## Identification of a crystal with a specified density of states near the Fermi level among crystals that contain tungsten

Among 11 crystals that contain tungsten, the one with a density of states near the Fermi level of 0.40 states/eV per atom, within 0.02 states/eV per atom, is sought. The density of states near the Fermi level is calculated with LDA in VASP for one candidate at a time. The geometries are those obtained from an earlier relaxation with r2SCAN. The mean atomic mass of each candidate is already known and is listed in the following table.

| candidate | mean atomic mass (u) |
|---|---|
| IrRu5WMo (Amm2) | 122.17 |
| Zr2W2C3 (R3m) | 83.74 |
| WMo2 (CdI2 type) | 125.25 |
| Nb2W2CN3 (P3m1) | 75.94 |
| Nb2W2Mo (Cm) | 129.89 |
| WMoN2 (R-3m) | 76.95 |
| AlWMo2 (P4_2/mmc) | 100.68 |
| NbWO5 (I4mm) | 50.96 |
| W2MoN3 (I4/mmm) | 84.28 |
| RuWN (P4/nmm) | 99.64 |
| WMoSi3Ge (Amm2) | 72.78 |

Candidates are selected using a trend found in earlier results for crystals that contain tungsten: those with a higher mean atomic mass mostly have a higher density of states near the Fermi level. For IrRu5WMo, the first candidate, the calculated density of states near the Fermi level is 0.86 states/eV per atom. The last result exceeds the target. A candidate with a lower mean atomic mass is therefore calculated: WMoSi3Ge (72.78 u), which yields 0.10 states/eV per atom. Drawing a straight line through the last two points, the target should sit near a mean atomic mass of 92.28 u. RuWN is nearest among those left, with 99.64 u, and comes out at 0.71 states/eV per atom. A linear estimate from the last two results places the target near a mean atomic mass of 85.99 u. The closest remaining candidate is W2MoN3, at 84.28 u, which yields 0.31 states/eV per atom. The search was concluded without a match after four runs. Based on the results obtained and the rule used to guide the search, the sought crystal is expected to have a mean atomic mass between 84.28 u and 99.64 u, but none of the untried candidates falls within this range. The closest result was obtained for W2MoN3, with 0.31 states/eV per atom.